# Looking through films with (100) faces that contain tin for a given surface energy

I looked for a crystal among 12 films with (100) faces that contain tin whose surface energy is 1.391 J/m², allowing 0.060 J/m² either way, using PBEsol in VASP on one candidate at a time.

I list the mean nearest-neighbour distance of each candidate here, as known from earlier calculations.

| candidate | crystal structure | film | mean nearest-neighbour distance (Å) |
|---|---|---|---|
| Pt2SiSn(100) | Pmn2_1 | 5.4 Å | 2.449 |
| CuSnO2(100) | P4/nmm | 3.8 Å | 2.003 |
| SnBi(100) | I-4m2 | 12.4 Å | 3.104 |
| Mg2SiSnN4(100) | I-4 | 7.1 Å | 1.855 |
| Si2GeSnC2(100) | I-4m2 | 6.9 Å | 2.008 |
| Sn(100) | I4/mmm | 11.9 Å | 3.171 |
| Ag2PdSn(100) | Pmmn | 4.7 Å | 2.701 |
| SnO2(100) | rutile | 11.9 Å | 2.045 |
| VRh2Sn(100) | I4/mmm | 4.0 Å | 2.580 |
| NiCuAgSn(100) | Pmn2_1 | 4.3 Å | 2.532 |
| NiAg2Sn(100) | Pmn2_1 | 6.8 Å | 2.714 |
| SnPb4Se5(100) | I4/mmm | 4.3 Å | 2.803 |

The choice is guided by earlier results for films with (100) faces that contain tin, where a larger mean nearest-neighbour distance has mostly come with a lower surface energy.

My first calculation is for Mg2SiSnN4(100). The result is 2.982 J/m². That is too high, so I take a crystal with a larger mean nearest-neighbour distance: SnPb4Se5(100), with 2.803 Å. It gives 0.269 J/m². Drawing a straight line through the two most recent results, the target corresponds to a mean nearest-neighbour distance of roughly 2.411 Å. Of the candidates left, Pt2SiSn(100) (2.449 Å) is nearest, and its result is 1.390 J/m². The result is close enough to 1.391 J/m², which makes this the crystal I was after.